**Screening films with (11-20) faces by electron affinity**

Among 13 films with (11-20) faces, we look for one with an electron affinity of 4.139 eV, to within 0.070 eV. Each candidate is calculated in turn with PBEsol, using GPAW 26.7.0. Before choosing, we list the band gap of each candidate, which earlier calculations have already provided.

```
candidate,crystal structure,film,band gap (eV)
BaCa2S3(11-20),P-3m1,8.3 Å,2.10
GaAlSb2(11-20),P3m1,4.3 Å,1.38
CaSb2O6(11-20),P-31m,10.5 Å,1.84
CuH(11-20),wurtzite,8.5 Å,0.74
Ge2SnS3(11-20),P3m1,5.8 Å,0.46
Li2Ga2TeS3(11-20),–,"8 Å, Te at the surface",1.63
Pb2SeS(11-20),P3m1,10.4 Å,0.35
CdPbTe2(11-20),R-3m,4.4 Å,0.99
Ge3Sn2C(11-20),P3m1,3.9 Å,0.38
CaCdF4(11-20),R-3m,5.7 Å,3.83
SiGe2(11-20),P3m1,"4.0 Å, H-capped",2.06
SnPb2Se3(11-20),P-3m1,4.3 Å,1.23
Al2GaAs3(11-20),P3m1,10.0 Å,0.67
```

Among films with (11-20) faces, a larger band gap has mostly gone with a smaller electron affinity in earlier results. We use this to decide which candidate to try.

We start with CdPbTe2(11-20), which gives 3.933 eV.

Since the value is too low, we pick a candidate with a smaller band gap. That is CuH(11-20), at 0.74 eV, which yields 3.821 eV.

CuH(11-20) did not behave as the rule of thumb predicts, since its result moved away from the target. So the band gap is not everything, and we continue. We are below the target, so we move to a smaller band gap and take Pb2SeS(11-20) (0.35 eV). The result is 4.132 eV.

This is the crystal we were looking for, and the search ends here.